To find the biaxial strain in the (0001) plane that gives CaAl9Pt2 (P6/mmm) a mean nearest-neighbour distance of 2.626 Å (within 0.002 Å), we ran a series of MACE-MPA-0 calculations in MACE. For this question, the choice is limited to -2, -1, 0, +1 and +2 %, since those are the only settings at which runs are possible.

Run 1 is at +1 % and yields 2.636 Å. The current value is too high, and stretching a crystal usually moves its atoms apart. This points to -1 % as the next setting. The run gives 2.617 Å. The last two runs suggest, by a straight line, a setting of about -0.1 %. At 0 %, the closest available, the result is 2.627 Å. This falls inside the tolerance, so no further runs are needed. In total the search took three runs.